The task is to find, among 13 crystals that contain arsenic, one with a density within 0.20 g/cm³ of 7.24 g/cm³. Each candidate requires a separate PET-OMAD-S calculation in UPET.

Known mean atomic mass of the candidates:

| candidate | mean atomic mass (u) |
|---|---|
| Al5GaAsP5 (Pmm2) | 36 |
| Al4As3N (P-43m) | 43 |
| Ga2AsP (I-42d) | 61 |
| GaB3Sb2As2 (P3m1) | 62 |
| Na6AsPSe8 (P-4) | 55 |
| CdSnAsP (R3m) | 84 |
| HfAlTlAs2 (P-4m2) | 112 |
| Al2GaInAs3P (Pm) | 62 |
| GaSbAsP (R3m) | 74 |
| Mg3AsP (Cmme) | 36 |
| Ga2InSbAs2 (P3m1) | 88 |
| In4BSb4As (R3m) | 103 |
| Re3As2S3 (P-62m) | 101 |

Rule from earlier results, limited to crystals that contain arsenic: a higher mean atomic mass mostly goes with a higher density. This rule guides the choice.

The first candidate is In4BSb4As, with a density of 5.75 g/cm³. Too low. Next: HfAlTlAs2, with a higher mean atomic mass (112 u). Result: 7.18 g/cm³. With this result the crystal matches the target of 7.24 g/cm³ within the tolerance, and the search stops.